At what pressure does the Fermi velocity of BiSe (rock salt) reach 9.70 ×10⁵ m/s, to within 0.03 ×10⁵ m/s? We answer this with calculations using PBE in VASP 6.6.1. The runs are restricted to 0, 1, 2 and 3 GPa, and no other settings can be used.

At 1 GPa, the first calculation gives 9.55 ×10⁵ m/s. Since the value is too low and one run cannot indicate the direction, we try 2 GPa next. This gives 9.72 ×10⁵ m/s. As this falls within the tolerance, we stop the search, having made two runs in total. An interpolation between the runs suggests that the value would be exactly 9.70 ×10⁵ m/s at roughly 1.88 GPa.